The target is a density of 9.9 g/cm³, with a tolerance of 0.2 g/cm³. We compute candidates from 8 crystals of two elements one after the other, using EAM in LAMMPS. We start from the mean atomic mass, which is known for all candidates:

| candidate | mean atomic mass (u) |
|---|---|
| TaMo (P4/nmm) | 138.4 |
| ZrNi3 (Cu3Au type) | 66.8 |
| TiAg (P4/nmm) | 77.9 |
| W2Mo5 (C2/m) | 121.1 |
| CoCu3 (P-6m2) | 62.4 |
| Ni7Pt (C2/m) | 75.7 |
| Ni3Pd (P4/mmm) | 70.6 |
| Cu3Pt (P-6m2) | 96.4 |

For crystals of two elements, earlier results link a higher mean atomic mass with a higher density in most cases. The next choice relies on this.

Candidate one is Cu3Pt, which yields 13.0 g/cm³.

Too high. Next comes CoCu3, with a lower mean atomic mass of 62.4 u. We obtain 8.8 g/cm³.

A straight line through the two latest results points to a mean atomic mass near 71.3 u. Of the candidates left, Ni3Pd (70.6 u) fits best. It gives 9.8 g/cm³.

This crystal is the one the search looks for, and the search ends after three runs.